### A search through crystals of three elements for a wanted value of minimum direct gap

The task is to find, among 13 crystals of three elements, one whose minimum direct gap is 1.91 eV to within 0.10 eV. Each candidate is calculated in turn with SCAN in GPAW 26.7.0. These calculations start from structures that had already been relaxed with PBE.

For each candidate, the mean atomic mass is known in advance. It is listed here.

| candidate | structure | mean atomic mass (u) |
|---|---|---|
| LiInTe2 | I-42d | 94.24 |
| Ti2GeO6 | C2 | 29.37 |
| MgZnO2 | Pmn2_1 | 30.42 |
| GaInN2 | R-3m | 53.14 |
| AlIn4P5 | Imm2 | 64.11 |
| MgZn3S4 | Amm2 | 43.59 |
| GaIn3S6 | R3 | 60.65 |
| ScTaO4 | P-4m2 | 48.32 |
| LiAgF2 | Pmn2_1 | 38.20 |
| NaNbSe2 | P6_3/mmc | 68.46 |
| ScAlN2 | R-3m | 24.99 |
| AlInS3 | R-3 | 47.60 |
| ScIn3O6 | R3 | 48.54 |

Earlier calculations on crystals of three elements show that the minimum direct gap mostly decreases as the mean atomic mass increases. This rule, which we apply only to crystals of three elements, guides the choice. A calculation for LiInTe2 comes first and yields 1.69 eV. The result is below the target. The next candidate should have a lower mean atomic mass, so we take NaNbSe2 (68.46 u) and obtain 1.24 eV. The value for NaNbSe2 is further from the target than before. This shows that the mean atomic mass alone does not fix the result, and the search continues. We are below the target, so we move to GaInN2, with a lower mean atomic mass of 53.14 u. Its result is 0.88 eV. Here the guide fails, since GaInN2 moved away from the target. The mean atomic mass is only part of the story, so we keep searching. Since the value is too low, we look for a lower mean atomic mass. MgZnO2, at 30.42 u, gives 2.15 eV. Drawing a straight line through the last two points, we expect the target near a mean atomic mass of 34.71 u. The closest remaining candidate is LiAgF2, at 38.20 u, which yields 1.98 eV. This is the crystal we were looking for, so the search ends after five runs.